We search for the pressure that brings the lattice parameter a of HgSnPb2 (Cm) to 5.9140 Å. The tolerance is 0.0070 Å. All runs use PBEsol in the unnamed plane-wave code. The settings available for runs are 0, 1.5, 3, 4.5 and 6 GPa, and no others.

We start at 0 GPa. The result is 6.0533 Å. The value so far is too high. We know that pressure usually shortens the lattice parameters. This points to 3 GPa as the next setting. It gives 5.9647 Å. A linear estimate from the last two runs points to about 4.7 GPa. We run at 4.5 GPa, the closest setting available. The result is 5.9280 Å. The direction was right, the step too short. So we continue to 6 GPa. The result is 5.8932 Å. The search ends without a match. Settings 4.5 GPa and 6 GPa are neighbours, and 5.9140 Å falls between their results. Neither lies within the tolerance. Closest is 4.5 GPa, which gives 5.9280 Å. Interpolating between the two results gives about 5.1 GPa.

The table gives each run in the sequence in which it was done.

| pressure (GPa) | a (Å) |
|---|---|
| 0 | 6.0533 |
| 3 | 5.9647 |
| 4.5 | 5.9280 |
| 6 | 5.8932 |